The aim is to determine at which biaxial strain in the (11-20) plane the band gap of Si3Ge3N8 (P3) reaches 2.95 eV, within 0.03 eV. This is addressed with calculations at the PBEsol level in GPAW 26.7.0. Calculations are available only at 0, +1, +2 and +3 %.

The search begins at 0 %, where the result is 3.22 eV. A value that is too high at the very edge of the range leaves only one direction open. Accordingly, +2 % is tried next, with a result of 3.01 eV. The last two results, joined by a straight line, point to about +2.6 %. The nearest available setting is used, at +3 %, and gives 2.86 eV. The search ends without a setting that satisfies the tolerance. Settings +2 % and +3 % are neighbours, and the target of 2.95 eV lies between their results. Of these, +2 % comes closest, at 3.01 eV. Interpolating linearly, the target would be reached near +2.4 %.